Which of the 13 crystals of two elements reaches a maximum atomic spin moment of 2.64 μB, within 0.09 μB, follows from calculations with PBEsol in GPAW, run for one candidate at a time. Before these calculations, a relaxation with PBE fixed the crystal structures.

The table below lists the density of states near the Fermi level for each candidate, taken from earlier calculations.

| candidate | structure | DOS within 0.2 eV of the Fermi level (states/eV per atom) |
|---|---|---|
| MnGa | P4/mmm | 0.49 |
| Fe3Sn | Fm-3m | 0.88 |
| AlCo3 | Cu3Au type | 1.61 |
| ScFe5 | P6/mmm | 0.90 |
| Fe3Pb | Fm-3m | 0.96 |
| FeCl2 | rutile | 1.22 |
| Co3Rh | Cu3Au type | 1.35 |
| TiCu | Pmma | 1.28 |
| Co3B | P-3m1 | 0.95 |
| FePt3 | Cu3Au type | 1.12 |
| CoPd | R-3m | 1.15 |
| FeO | rock salt | 0.65 |
| Fe5Ni | P-6m2 | 1.37 |

In earlier results for crystals of two elements, the maximum atomic spin moment is mostly smaller when the density of states near the Fermi level is higher. The candidates are chosen with this in mind.

A calculation for CoPd, the first candidate, gives a maximum atomic spin moment of 1.94 μB. Too low. A candidate with a lower density of states near the Fermi level follows, namely Co3B at 0.95 states/eV per atom, and yields 1.71 μB. With Co3B, the result drifts away from the target, so the rule based on the density of states near the Fermi level does not hold here. Since the value lies below the target, the search picks FeO, whose density of states near the Fermi level of 0.65 states/eV per atom is lower. It gives 3.54 μB. The last two results, joined by a straight line, point to a density of states near the Fermi level of about 0.80 states/eV per atom. Fe3Sn (0.88 states/eV per atom) lies nearest and gives 2.59 μB. This matches the target of 2.64 μB, and the search ends after four runs.